The task: find the biaxial strain in the (001) plane at which LiGaSeS (I2_12_12_1) has a maximum zone-centre phonon frequency without LO shift of 371 cm⁻¹, within 2 cm⁻¹. We calculate with PBEsol in the unnamed code. Here the calculation accepts only a few settings, namely -1.5, -0.75, 0, +0.75 and +1.5 %.

We start with -0.75 % and obtain 381 cm⁻¹.
The value lies above the target. A single run gives no direction, so we add a second run at 0 %, which gives 372 cm⁻¹.
This result meets the target within the tolerance, and the search ends.